The question here is which of 9 films that contain hafnium has an ionisation energy of 6.84 eV, within 0.10 eV. The ionisation energy is calculated with PBEsol in VASP, one candidate at a time.

The table below lists the band gap for each candidate, taken from earlier calculations.

| candidate | crystal structure | film | band gap (eV) |
|---|---|---|---|
| Cs2HfS3(010) | P2_1/m | 3.9 Å | 2.43 |
| Hf2AgN3(11-20) | R-3m | 9.8 Å | 1.68 |
| ZrHfO4(010) | P2_1/m | 6.9 Å | 4.29 |
| HfWO4(100) | P2_1 | 9.8 Å | 0.31 |
| HfGeO4(001) | I4_1/a | 10.5 Å | 3.61 |
| HfTiTeO3(001) | – | 7 Å, Te at the surface | 0.49 |
| Hf2NiPtSn2(11-20) | R3m | 4.4 Å | 0.29 |
| Hf3Sn3Te2S10(110) | – | 8 Å, Te at the surface | 0.31 |
| HfVO4(001) | P2_1/c | 5.1 Å | 0.31 |

What helps here is that, for films that contain hafnium, earlier results show a larger band gap mostly going with a higher ionisation energy. I picked candidates on that basis.

Starting with Hf3Sn3Te2S10(110), the result was 5.61 eV. Since the result is below the target, I moved to a larger band gap and took Hf2AgN3(11-20) (1.68 eV), which gave 4.40 eV. Here the rule of thumb failed: Hf2AgN3(11-20) moved the result away from the target. Other things besides the band gap play a part, and the search went on. Since the result is below the target, I moved to a larger band gap and took ZrHfO4(010) (4.29 eV), which gave 6.87 eV. That matches the target of 6.84 eV within the tolerance, so this is the crystal I was looking for. It took three runs to find it.